To determine the pressure at which Au6Si2C (P-62m) attains a lattice parameter a of 7.645 Å, within 0.020 Å, a series of PBEsol calculations was carried out in VASP 6.6.1. Calculations are available only at 0, 4, 8, 12 and 16 GPa, so the search is confined to these settings.

At 12 GPa, the initial run yields 7.415 Å. It is known that pressure usually shortens the lattice parameters. As the result so far was too low, the search continued with 4 GPa, yielding 7.638 Å. This is close enough to the target of 7.645 Å, and the search ended after two runs.